## Picking a crystal by its density among crystals of space group P4/mmm

Out of 10 crystals of space group P4/mmm, we want the one with a density of 9.360 g/cm³, within 0.200 g/cm³. Candidates are calculated in turn with MACE-MPA-0, using MACE. This table gives the known mean atomic mass for every candidate.

```
candidate	mean atomic mass (u)
HfMoN2	75.6
Ti6AlInC2	45.3
Ba2ZrNbO6	55.5
RuMoN2	56.3
Ba2TiMnO6	47.3
InBiH6	41.2
V3Cr5	51.6
CrGa2Fe	61.8
V2CoAu	89.4
TaW2Mo	161.1
```

For crystals of space group P4/mmm, earlier results point to a pattern: when the mean atomic mass is higher, the density is mostly higher as well. We choose candidates with that in mind.

Starting with InBiH6, we get 4.197 g/cm³. Below the target, so a higher mean atomic mass is next: V2CoAu with 89.4 u. Result: 10.606 g/cm³. Drawing a line through the last two points, the target sits near a mean atomic mass of 80.0 u. HfMoN2 comes closest with 75.6 u and gives 11.306 g/cm³. HfMoN2 went the wrong way despite its mean atomic mass. So mean atomic mass alone does not decide it, and the search goes on. Since that is too high, we choose RuMoN2, with a lower mean atomic mass of 56.3 u, and obtain 9.315 g/cm³. So this crystal is the one we were looking for.